Which of 11 yttrium-doped crystals has a change in volume per atom of -0.749 %, within 0.100 %? The change in volume per atom is calculated for one candidate at a time with PBE in the unnamed plane-wave code. Known distances to the site's neighbours from earlier calculations, one per candidate:

<table>
<tr><th>candidate</th><th>crystal structure</th><th>defect</th><th>mean distance to neighbours (Å)</th></tr>
<tr><td>ZrHf3O8</td><td>Amm2</td><td>Y-doped, cell of 24 atoms</td><td>2.29</td></tr>
<tr><td>ZrO2</td><td>P2_1/c</td><td>Y-doped, cell of 24 atoms</td><td>2.29</td></tr>
<tr><td>Zr3HfO8</td><td>Pmm2</td><td>Y-doped, cell of 48 atoms</td><td>2.25</td></tr>
<tr><td>Mg2Zn3O5</td><td>R-3m</td><td>Y-doped, cell of 40 atoms</td><td>2.23</td></tr>
<tr><td>La2Au5Pd5</td><td>P-3m1</td><td>Y-doped, cell of 36 atoms</td><td>3.47</td></tr>
<tr><td>ScAl2InO6</td><td>R3</td><td>Y-doped, cell of 40 atoms</td><td>2.29</td></tr>
<tr><td>La2Ti2O7</td><td>Cmc2_1</td><td>Y-doped, cell of 44 atoms</td><td>2.38</td></tr>
<tr><td>Mg2Zn5O7</td><td>R3m</td><td>Y-doped, cell of 42 atoms</td><td>2.15</td></tr>
<tr><td>La5Sb3</td><td>P6_3/mcm</td><td>Y-doped, cell of 32 atoms</td><td>3.34</td></tr>
<tr><td>ZrHfC2</td><td>R-3m</td><td>Y-doped, +1% biaxial strain in the (0001) plane, cell of 32 atoms</td><td>2.43</td></tr>
<tr><td>Sc7InN8</td><td>C2/m</td><td>Y-doped, cell of 48 atoms</td><td>2.34</td></tr>
</table>

Among yttrium-doped crystals, a larger distance to the site's neighbours has mostly gone with a smaller change in volume per atom in earlier results, and the search uses this.

For Y-doped Mg2Zn5O7, the first candidate, the calculated change in volume per atom is 2.837 %.

The result lies above the target. A crystal with a larger distance to the site's neighbours comes next, Y-doped La2Au5Pd5 (3.47 Å), and gives -0.780 %.

With this result, the crystal fits the target of -0.749 %, and no further candidates are needed. The search took two runs.